### Number of layers as a control parameter for the minimum direct gap of ZnCl2 (P4_2/nmc)

This section determines which number of layers brings the minimum direct gap of ZnCl2 (P4_2/nmc) to 4.061 eV within 0.020 eV, using PBE+D3(BJ) in Quantum ESPRESSO 7.5. Calculations are available only at 1, 2, 3 and 5 layers.

Beginning at 1 layer, the calculation returns 4.319 eV. A value that is too high at the extreme setting of the range leaves only one direction open. The search continued with 2 layers and obtained 4.050 eV. The result is close enough to 4.061 eV to lie within the tolerance, so the search stops here.